Finding a crystal with a given volume per atom among crystals of space group Cm

The target is a volume per atom of 15.873 Å³ with a tolerance of 0.800 Å³, among 13 crystals of space group Cm. Calculations use PET-OMAD-S in UPET 0.3.1, one candidate at a time.

The mean atomic mass of each candidate is known in advance and given below.

| candidate | mean atomic mass (u) |
|---|---|
| In2CdSnSb4 | 118.47 |
| Cd2TeSe | 107.85 |
| LuScIn2N4 | 63.20 |
| AlIn5Sb4As2 | 103.16 |
| Zn2TeSe | 84.33 |
| Al3As2P | 43.63 |
| Ga4Sb3P | 84.39 |
| Zn3CdTe2SeS | 84.35 |
| Sc5AlN6 | 27.98 |
| V2W2B3C | 64.25 |
| TaW3Si7Ge | 83.47 |
| SiGeSnN4 | 39.35 |
| Y2Sc3InN6 | 42.63 |

Among crystals of space group Cm, a higher mean atomic mass has mostly gone with a larger volume per atom in earlier results, and the search uses this.

1. We begin with TaW3Si7Ge. Its volume per atom comes out as 13.809 Å³.
2. To raise the value, the next choice has a higher mean atomic mass: Ga4Sb3P, with 84.39 u, giving 26.189 Å³.
3. The result lies above the target. A crystal with a lower mean atomic mass comes next, Zn2TeSe (84.33 u), and gives 25.079 Å³.

The search ends without a match. Based on the results so far and the rule guiding the search, the wanted crystal should have a mean atomic mass between 83.47 u and 84.33 u, but none of the untried candidates falls in that range. The closest result was that of TaW3Si7Ge, at 13.809 Å³.